Goal: a maximum zone-centre phonon frequency without LO shift of 322.41 cm⁻¹ for La2SeCl2F2 (R-3m), within 2.00 cm⁻¹, by adjusting the strain along [1-100] under uniaxial stress. Calculations: PET-MAD-S 1.6+D3(BJ), UPET 0.3.1. The only settings available for runs are -2.4, -1.2, 0, +1.2 and +2.4 %.

I began with +2.4 % and got 305.86 cm⁻¹. The next run uses 0 % and gives 308.20 cm⁻¹. I chose it because the first run, made at the extreme setting, gave a result that was too low, so only settings on one side were left. Right direction, not far enough yet. Next is −1.2 %, giving 317.27 cm⁻¹. By a straight line through the two latest results the target lies at about −1.9 %. At −2.4 %, the closest available, I get 326.83 cm⁻¹. No available setting hits the target. The results for −2.4 % and −1.2 % bracket 322.41 cm⁻¹, yet both miss the tolerance. I note −2.4 % as the closest, at 326.83 cm⁻¹, and a linear interpolation puts the target at roughly −1.8 %.